Suppose a minimum direct gap of 1.367 eV is required, within 0.070 eV. Which of 17 crystals of space group Cm that contain arsenic provides it? We calculate candidates one at a time, using GPAW 26.7.0 with HSE06@PBE. These values were computed on structures relaxed beforehand with r2SCAN. The table gives the known mean atomic mass of the candidates.

```
candidate,mean atomic mass (u)
Al4AsP3,34
Al4In2As3P3,55
Al3SbAs2,59
Al4Ga2AsP5,40
AlIn3As4,84
Al3In2As4P,64
Al3Ga3Sb2As4,69
Al4Ga2Sb5As,78
AlInBAs3,63
AlGa2SbAs2,73
AlGa2As2P,58
AlGa5As6,69
Al5AsP4,33
Tl3AsSe2S,125
AlGa3InSbAs4,77
Al5InAs5P,55
Al3Ga3Sb4As2,77
```

Among crystals of space group Cm that contain arsenic, earlier results show that the minimum direct gap is mostly smaller where the mean atomic mass is higher. This rule guides the search.

1. A first calculation on Al5InAs5P returns 2.191 eV.
2. To bring the value down, AlIn3As4 is calculated (mean atomic mass 84 u, higher): 0.770 eV.
3. A straight line through the last two results puts the target at a mean atomic mass of about 72 u. Of the remaining candidates, AlGa2SbAs2 (73 u) comes nearest and gives 1.253 eV.
4. Too low, then. Next is Al3Ga3Sb2As4, whose mean atomic mass of 69 u is lower, and it yields 1.341 eV.

With this crystal the search ends after four runs.